This memo records a search for the pressure at which Zr2Si3Sn2C3 (P3m1) has a density of 5.71 g/cm³, within 0.01 g/cm³, using PBEsol in GPAW. The accessible settings are limited to 0, 2, 4 and 6 GPa.

The first run, at 0 GPa, gives 5.54 g/cm³. Value so far: too low. Known behaviour: pressure raises the density. Next setting: 2 GPa, result 5.63 g/cm³.

A straight line through the last two runs reaches the target at about 3.8 GPa. The nearest available setting is 4 GPa, which gives 5.71 g/cm³. This satisfies the tolerance, so no further runs are needed. Total: three runs.